Crystals that contain indium: looking for a given estimated Vickers hardness

Our goal is an estimated Vickers hardness of 4.51 GPa, within 0.09 GPa, among 12 crystals that contain indium. We run PBE in GPAW 26.7.0 on one candidate at a time.

Here are the formation energies of the candidates, all from earlier calculations.

\begin{tabular}{lrr}
\hline
candidate & structure & formation energy (eV/atom) \\
\hline
AlIn2SbP2 & I-4m2 & -0.256 \\
AlIn3P4 & P-43m & -0.343 \\
InSb & wurtzite & -0.123 \\
AlGaIn2Sb4 & P-4m2 & -0.140 \\
In3AsP2 & Imm2 & -0.252 \\
InP & zinc blende & -0.259 \\
Al2In2SbAsP2 & Pmm2 & -0.301 \\
AlGaInAs3 & Imm2 & -0.344 \\
AlIn2As3 & P3m1 & -0.307 \\
AlInAs2 & P-4m2 & -0.355 \\
InAlSb2 & R3m & -0.139 \\
InSb & zinc blende & -0.133 \\
\hline
\end{tabular}

For crystals that contain indium, earlier results suggest that the formation energy and the estimated Vickers hardness move in opposite directions: a higher formation energy mostly means a lower estimated Vickers hardness. The choice of candidate follows this rule. First we calculate Al2In2SbAsP2 and get 4.84 GPa. Since the result is too high, the next candidate should have a higher formation energy. We take InP (-0.259 eV/atom) and get 4.79 GPa. To bring the result down, we choose In3AsP2, whose formation energy of -0.252 eV/atom is higher. Its result is 4.47 GPa. With this result, the crystal we were after has been found.